For MnInNi2 (Heusler), the question is which biaxial strain in the (001) plane brings the Fermi velocity to 4.44 ×10⁵ m/s, within 0.02 ×10⁵ m/s. Runs with PBE in VASP 6.6.1 settle it. We are restricted to the settings -2.4, -1.6, -0.8 and 0 %, since these are the only ones for which calculations can be run.

The first run, at 0 %, gives 4.66 ×10⁵ m/s. The first run used a setting at one end of the available range, and its value came out too high. Only the settings on one side of it therefore remain, and the next is -0.8 %, which gives 4.56 ×10⁵ m/s.

Drawing a straight line through the last two results, we expect the target at about -1.76 %. The closest setting we can use is -1.6 %. It gives 4.44 ×10⁵ m/s. That is within the tolerance, and the search stops here.

Taken together, the runs just described form the sequence shown in the table below.

| strain (%) | mean Fermi velocity (×10⁵ m/s) |
|---|---|
| 0 | 4.66 |
| -0.8 | 4.56 |
| -1.6 | 4.44 |